### Tuning the strain normal to the plane of Si3SnO8 (C2) by biaxial strain in the (001) plane

I now ask what biaxial strain in the (001) plane brings the strain normal to the plane of Si3SnO8 (C2) to 0.169 %, allowing a tolerance of 0.030 %. To find out, I carried out a series of PET-OMat-S calculations in UPET. The available data are limited to the settings -2, -1, +1 and +2 %.

At −2 %, the starting point, the result is 0.262 %. The search has so far produced a value that is too high. As a crystal that is stretched in a plane usually gets thinner across it, the setting to try next is +1 %. Its result is −0.251 %.

From the last two runs, a linear estimate puts the target at roughly −1.5 %. At −1 %, the nearest available setting, the result is 0.153 %. That is close enough to 0.169 %, and the search is complete.